For LiNbO3 (R-3c), the biaxial strain in the (0001) plane required to bring the strain normal to the plane to 2.6 %, within 0.2 %, was established by a series of LDA calculations with VASP 6.6.1. The available settings are restricted to -3, -1.5, +1.5 and +3 %.

A value of 1.2 % resulted from the initial run at -1.5 %.

The value obtained so far was too low. Since a crystal that is stretched in a plane usually gets thinner across it, the search moved to -3 %, which gave 2.6 %. The target of 2.6 % is thus met within the tolerance, and the search was concluded after two runs.